### Finding a target band gap among crystals of space group P6_3/mmc

Target band gap: 1.535 eV, within 0.060 eV. Candidates: 11 crystals of space group P6_3/mmc. Calculated one by one, HSE06, VASP 6.6.1. Structures were relaxed beforehand with a different method, PBE+D3(BJ).

Table of candidates with their known mean atomic mass:

| candidate | mean atomic mass (u) |
|---|---|
| GeC | 42.3 |
| CdO | 64.2 |
| MoSe2 | 84.6 |
| RuS2 | 55.1 |
| ZnSe2 | 74.4 |
| TaSe2 | 113.0 |
| InTe | 121.2 |
| BiI | 167.9 |
| RuSe2 | 86.3 |
| SiC | 20.0 |
| GaS | 50.9 |

Among crystals of space group P6_3/mmc, earlier results link a higher mean atomic mass to a smaller band gap in most cases. The choice follows this.

Started with CdO. Got 0.955 eV.

Under target, so lower mean atomic mass next. Candidate GeC, mean atomic mass 42.3 u. Result: 1.527 eV.

So this crystal meets the target of 1.535 eV. Search finished after two runs.